Selecting from crystals of space group Pmmm by longitudinal speed of sound

Which of 12 crystals of space group Pmmm has a longitudinal speed of sound of 4.971 km/s, to within 0.200 km/s? To answer this, the longitudinal speed of sound is calculated for one candidate at a time, with PET-OMat-S in UPET 0.3.1.

As a guide, the table below shows the mean atomic mass of each candidate, known beforehand.

| candidate | mean atomic mass (u) |
|---|---|
| Ti3NbSi2Ge2 | 55 |
| Ta2AlIr | 145 |
| Al8Co3Ru5 | 56 |
| CuAgAuSn | 122 |
| VCr3C4 | 32 |
| TaCoSi2 | 74 |
| Cr3NiC4 | 33 |
| La2Sn5Pb | 135 |
| Ta2AlCu | 113 |
| IrRuWMo | 143 |
| CoPdPtW | 136 |
| Ti2TaNbAl12 | 43 |

Earlier results for crystals of space group Pmmm show that those with a higher mean atomic mass mostly have a lower longitudinal speed of sound. This guides the choice of the next candidate. We start with CuAgAuSn. Its longitudinal speed of sound is 3.104 km/s. The result is below the target. We therefore move to a lower mean atomic mass and take TaCoSi2 (74 u), which gives 5.008 km/s. At 5.008 km/s, the result for TaCoSi2 is close enough to 4.971 km/s, and two runs were needed to find it.